# WSnO5 (I4mm): setting the volume per atom by adjusting the pressure

To find the pressure at which WSnO5 (I4mm) has a volume per atom of 19.1 Å³ (within 0.1 Å³), I did a series of PBE runs with VASP 6.6.1. We can run at 0, 3, 6 and 9 GPa, but not at anything in between or beyond those.

At 3 GPa, the starting point, the result was 18.6 Å³.

So far the value had come out too low. As pressure lowers the volume per atom, the sensible next step was 0 GPa, and that run gave 19.1 Å³. That falls within the tolerance, so no further runs were needed.